This search identifies, among 8 crystals of space group R3, a crystal whose minimum direct gap equals 5.682 eV within 0.200 eV, calculating one candidate at a time (LAK, VASP 6.6.1). Before these calculations, each structure was relaxed with PBE.

For guidance, the mean atomic mass of each candidate is listed:

<table>
<tr><th>candidate</th><th>mean atomic mass (u)</th></tr>
<tr><td>Lu3GaO6</td><td>69.06</td></tr>
<tr><td>Mg2TiGeO6</td><td>26.51</td></tr>
<tr><td>AlGa2InO6</td><td>37.72</td></tr>
<tr><td>Na2Nb2Se3O3</td><td>51.67</td></tr>
<tr><td>Ru4SiGe3</td><td>81.28</td></tr>
<tr><td>ScAlGa2O6</td><td>30.74</td></tr>
<tr><td>Cd2GeSnO6</td><td>51.22</td></tr>
<tr><td>Mg2SiGeO6</td><td>24.53</td></tr>
</table>

For crystals of space group R3, earlier results link a higher mean atomic mass mostly to a smaller minimum direct gap. This guides the selection.

The calculation begins with Ru4SiGe3 and yields 0.386 eV. The value is too low. Mg2TiGeO6, with a lower mean atomic mass (26.51 u), gives 3.886 eV. The result falls short of the target. Next is Mg2SiGeO6, with a lower mean atomic mass of 24.53 u, which yields 5.553 eV. This crystal fulfils the requirement, and the search is complete after three runs.